## Which of the crystals that contain lithium has the wanted longitudinal speed of sound

The task is to find which of 11 crystals that contain lithium has a longitudinal speed of sound of 6.1 km/s, within 0.1 km/s. The longitudinal speed of sound is calculated for one candidate at a time, with PBE in VASP.

The following table gives the mean nearest-neighbour distance of every candidate, as found in earlier calculations.

| candidate | structure | mean nearest-neighbour distance (Å) |
|---|---|---|
| LiBr | rock salt | 2.754 |
| Li6CdO4 | P4_2/nmc | 1.963 |
| Li4BrCl3 | R-3m | 2.608 |
| Li4I3Cl | Pm-3m | 2.928 |
| LiGa2Ni | Heusler | 2.566 |
| LiInS | P4/mmm | 2.559 |
| Li2LaIn | Heusler | 3.087 |
| BaLiBi | P-6m2 | 3.145 |
| LiLaTi2O6 | P4/mmm | 2.091 |
| Li2Te | antifluorite | 2.821 |
| LiSbF4 | R-3m | 2.192 |

For crystals that contain lithium, earlier results indicate that the mean nearest-neighbour distance and the longitudinal speed of sound mostly move in opposite directions, with a larger mean nearest-neighbour distance going with a lower longitudinal speed of sound. We let this guide the search.

1. BaLiBi is calculated first, and its longitudinal speed of sound is 3.0 km/s.
2. That is too low, so the next candidate should have a smaller mean nearest-neighbour distance: LiSbF4, with 2.192 Å, which gives 4.1 km/s.
3. The result is too low, so we pick Li6CdO4, which has a smaller mean nearest-neighbour distance of 1.963 Å. Its calculation gives 6.1 km/s.

The search is thus finished after three runs, since this crystal is the one we set out to find.